At which share of N replaced by C does the density of ScN (rock salt) reach 3.88 g/cm³, within 0.03 g/cm³? To answer this I ran calculations with MACE-MPA-0 in MACE. Only the settings 0, 25, 50, 75 and 100 % can be run, and no values in between.

The first run, at 100 %, gave 3.68 g/cm³.

75 % was tried next, because the first run, made at the end of the range of settings, gave a value that was too low and left candidates on one side only. It gave 3.79 g/cm³.

A linear estimate based on the last two runs gives about 55 %, so I took the nearest available setting, 50 %. It gave 3.90 g/cm³.

With this result the target is met within the tolerance, after three runs.